A search among crystals of space group Fm-3m that contain sulfur for a crystal with a given volume per atom

Among 10 crystals of space group Fm-3m that contain sulfur, we seek one whose volume per atom equals 20.728 Å³ within 0.300 Å³. The volume per atom is computed with PET-OMAD-S in UPET, for a single candidate per run. The following table gives the known mean atomic mass of the candidates.

```
candidate  mean atomic mass (u)
Cs2TaNbS6                  73.2
ScPb2AsS6                  72.7
ScTaPb2S6                  83.3
ScTaGe2S6                  56.4
ScPb2SbS6                  77.3
ScPb2PS6                   68.3
Sr2CuWS6                   61.5
Ba2LaSbS6                  72.8
ScPb2BiS6                  86.1
Cs2TaBiS6                  84.8
```

Previous results for crystals of space group Fm-3m that contain sulfur suggest a rule we can use here: a higher mean atomic mass mostly comes with a larger volume per atom. We pick candidates accordingly.

The first candidate is Cs2TaNbS6. Its volume per atom comes out as 22.965 Å³. Since we are above the target, we move to a lower mean atomic mass. Sr2CuWS6, at 61.5 u, gives 20.642 Å³. This crystal is therefore the one we were looking for, and the search ends after two runs.